## Searching among crystals that contain indium for a crystal with a given effective electron mass

I want to find, among 10 crystals that contain indium, one with an effective electron mass of 0.328 mₑ within 0.010 mₑ. Each candidate is calculated separately with r2SCAN in GPAW. I did not relax the structures again, as this had been done beforehand with PBEsol. I start from the minimum direct gaps found in earlier calculations, listed here for each candidate.

| candidate | minimum direct gap (eV) |
|---|---|
| MgGaInTe4 (I-4) | 1.7 |
| GaIn3P4 (Pmm2) | 1.3 |
| Y2InN3 (P-3m1) | 2.4 |
| AlIn2As2P (P3m1) | 1.0 |
| Al2GaInO6 (P-3m1) | 3.5 |
| InBN2 (I-42d) | 2.2 |
| Al5InP6 (P3m1) | 2.5 |
| KInP2S7 (C2) | 2.5 |
| ScInN2 (P3m1) | 1.8 |
| In2HgTe4 (I-4) | 1.0 |

Among crystals that contain indium, a larger minimum direct gap has mostly gone with a larger effective electron mass in earlier results, and this guides my choice.

For KInP2S7, my first candidate, I obtain 1.291 mₑ.

Too high. I move to a smaller minimum direct gap and choose AlIn2As2P (1.0 eV), which gives 0.077 mₑ.

A linear estimate from the last two results gives a minimum direct gap of about 1.3 eV. The closest remaining candidate is GaIn3P4 (1.3 eV), which yields 0.093 mₑ.

Since that falls short, I pick ScInN2, with the larger minimum direct gap of 1.8 eV. Its result is 0.221 mₑ.

A straight line through the last two results puts the target at a minimum direct gap of about 2.2 eV. Of the crystals left, InBN2 comes nearest (2.2 eV), and it gives 0.325 mₑ.

With this I have found the crystal for the target of 0.328 mₑ after five runs.